## Picking out one of the crystals of space group Pmm2 that contain nitrogen by its minimum direct gap

The goal is a minimum direct gap of 2.430 eV, with a tolerance of 0.060 eV, among 8 crystals of space group Pmm2 that contain nitrogen. We work through them one by one with GFN1-xTB calculations in tblite. Each candidate's volume per atom is already known from earlier calculations, and the table shows them.

| candidate | volume per atom (Å³) |
|---|---|
| AlB3PN3 | 11.73 |
| AlB7P4N4 | 12.69 |
| B4P3N | 10.32 |
| B4As3N | 11.21 |
| GaB7P4N4 | 12.81 |
| GaB3PN3 | 12.00 |
| B4AsN3 | 7.64 |
| B2PN | 12.38 |

Among crystals of space group Pmm2 that contain nitrogen, a larger volume per atom has mostly gone with a smaller minimum direct gap in earlier results, so we can use the volume per atom as a guide.

Let's begin with AlB3PN3. Its minimum direct gap is 1.081 eV. Since that's too low, we look for a smaller volume per atom. For B4AsN3 the volume per atom is 7.64 Å³, and the result is 2.414 eV. That is within the tolerance, so this crystal is the one we were looking for, found after two runs.